Among 13 crystals that contain germanium, I want one whose minimum direct gap is 3.214 eV, within 0.100 eV. I run PBE in CP2K 2026.2, one candidate after another. Before computing the values, I relaxed the structures with PBEsol. The table gives the known mean atomic mass of every candidate.

\begin{tabular}{lrr}
\hline
candidate & structure & mean atomic mass (u) \\
\hline
ZrHfGeSnO8 & I-4 & 49.09 \\
ZrTiGe2O6 & Fm-3m & 38.03 \\
SiGe5P8 & Cc & 45.64 \\
SiGeO4 & Pc & 27.45 \\
HfSi4GeN8 & Pm & 33.97 \\
CdGe2SnN4 & Cm & 54.05 \\
GeSe4C & C2/m & 66.75 \\
Hf2TiGeO8 & Pmm2 & 50.46 \\
SiGeO4 & Pmn2\_1 & 27.45 \\
SiGe2SnO8 & Cmm2 & 35.00 \\
ZrTiGe2O6 & I4mm & 38.03 \\
Mg2GeSnN4 & Pc & 37.00 \\
Ge3SnC4 & P3m1 & 48.08 \\
\hline
\end{tabular}

My choice follows earlier results for crystals that contain germanium, in which the minimum direct gap is mostly smaller where the mean atomic mass is higher.

1. First candidate: ZrHfGeSnO8. Result: 3.655 eV.
2. Too high. Moving to a higher mean atomic mass, the next choice is CdGe2SnN4 (54.05 u), which yields 0.661 eV.
3. A straight line through the last two results puts the target at a mean atomic mass of about 49.82 u. Of those left, Hf2TiGeO8 comes nearest, at 50.46 u. It gives 1.423 eV.

The search did not find the crystal. I expect its mean atomic mass to be between 49.09 u and 50.46 u, given the results so far and the rule that guided the search. No untried candidate lies in that window. The nearest was ZrHfGeSnO8, at 3.655 eV.